A search among crystals of space group P2/m that contain fluorine for a wanted value of formation energy

To find a formation energy of -0.87 eV/atom, within 0.10 eV/atom, among 11 crystals of space group P2/m that contain fluorine, I ran PBEsol calculations in the unnamed plane-wave code for one candidate after another. From earlier calculations, the volume per atom is already available for all candidates:

| candidate | volume per atom (Å³) |
|---|---|
| LuYF6 | 14.1 |
| RbNaBi2F8 | 16.7 |
| CsRbBi2F8 | 18.9 |
| LiVI2F | 23.4 |
| VCuBr2F | 19.1 |
| VCuI2F | 22.4 |
| RbKBi2F8 | 17.6 |
| VNiI2F | 21.1 |
| VCuCl2F | 16.8 |
| LuScF6 | 12.8 |
| LaLuF6 | 15.6 |

Earlier results for crystals of space group P2/m that contain fluorine show that those with a larger volume per atom mostly also have a higher formation energy, and this is used to guide the choice of candidates. The first candidate is RbNaBi2F8, with a calculated formation energy of -2.54 eV/atom. Too low, so VCuI2F was next, as its volume per atom of 22.4 Å³ is larger. The result was -0.76 eV/atom. Draw a straight line through the last two points. It reaches the target at a volume per atom of roughly 22.0 Å³. VNiI2F, at 21.1 Å³, is the closest match left. It gives -0.68 eV/atom. The rule of thumb failed for VNiI2F, whose result lies further from the target. Clearly the volume per atom is not the only influence. Since the result is above the target, I chose a crystal with a smaller volume per atom, namely VCuBr2F (19.1 Å³), which gave -0.93 eV/atom. That matches the target of -0.87 eV/atom, so this crystal is the one looked for.